Finding the share of Se replaced by Te that gives HfSn2Se5S (single layer) the wanted lattice parameter b

At which share of Se replaced by Te does the lattice parameter b of HfSn2Se5S (single layer) come to 21.26 Å, within 0.08 Å? Calculations with PBEsol in VASP 6.6.1 answer this. Only the settings 0, 40, 60, 80 and 100 % can be used for the calculations.

The first run, at 80 %, gives 20.92 Å.
Since the result is too low and the direction is not known from a single run, we try 100 %. This gives 21.23 Å.
With this result inside the tolerance, the search for 21.26 Å is complete after two runs.